Young's modulus screening of crystals of the NiAs type

Goal: pick, from 10 crystals of the NiAs type, a crystal with a Young's modulus of 153 GPa within 10 GPa. The Young's modulus comes from PBEsol runs in VASP, one candidate at a time.

For each candidate, the volume per atom is known from earlier calculations and appears in the following table.

```
candidate  volume per atom (Å³)
CdTe                       27.4
TaC                        11.5
CrP                        11.9
NiSb                       16.8
LaAs                       29.5
CoTe                       16.7
MoAs                       15.8
NiSi                       12.4
CoSb                       16.2
NbP                        15.7
```

The choice draws on earlier results for crystals of the NiAs type: where the volume per atom is larger, the Young's modulus is mostly lower.

1. The first candidate is LaAs, with a Young's modulus of 87 GPa.
2. Too low. The next choice is CdTe, with a smaller volume per atom of 27.4 Å³, and it returns 32 GPa.
3. Contrary to the guiding rule, CdTe lands further from the target. The volume per atom does not decide the outcome alone, and we go on. To raise the value, we pick a crystal with a smaller volume per atom, NiSb at 16.8 Å³. It gives 149 GPa.

That value meets the target, which identifies this crystal and ends the search.